We need the pressure that brings the minimum direct gap of Al2GaInSbAs3 (P2_1) to 1.597 eV, within 0.004 eV. Runs are made with HSE06 in VASP. Before these calculations, the structures were relaxed with PBEsol. The calculations cover 0, 1.5, 3, 4.5 and 6 GPa. No other settings are available.

First run, at 0 GPa: 1.421 eV. Too low on the first run, which used an end setting. The remaining settings all lie on one side. Next: 3 GPa. Result: 1.566 eV. The change helped but fell short. A run further out, at 6 GPa, gives 1.605 eV.

The results at 3 GPa and 6 GPa bracket the target. We run at 4.5 GPa. Result: 1.596 eV. This is within the tolerance. The search ends after four runs. Between the runs, the interpolated setting for 1.597 eV is about 4.67 GPa.